Which of these 11 crystals that contain tellurium has a volume per atom of 22.3 Å³, give or take 0.4 Å³? One candidate at a time, optB88-vdW calculations in VASP answer that.

The mean atomic mass is already known for every candidate, as listed below.

```
candidate       structure  mean atomic mass (u)
ZrTe              WC type                   109
GeBi2Te2Se2          Pmm2                   129
Zn4TeSe3            P-43m                    78
In2TeSe               R3m                   109
Al2CuAgTe4          I-42m                    92
Ca2TeSe             P-6m2                    72
BTe                  R-3m                    69
Ga2TeS             P4/mmm                    75
GaAgTe2             I-42d                   108
GeTe            NiAs type                   100
Li2Te        antifluorite                    47
```

Earlier results for crystals that contain tellurium show that those with a higher mean atomic mass mostly have a larger volume per atom, which helps guide the choice. I began with GaAgTe2 and got a volume per atom of 31.4 Å³. With the last result too high, BTe follows (mean atomic mass 69 u, which is lower), and it gives 21.1 Å³. Drawing a straight line through the last two points, the target sits near a mean atomic mass of 74 u. The closest remaining candidate is Ga2TeS at 75 u, which gives 22.6 Å³. It falls within the tolerance, so the crystal has been found.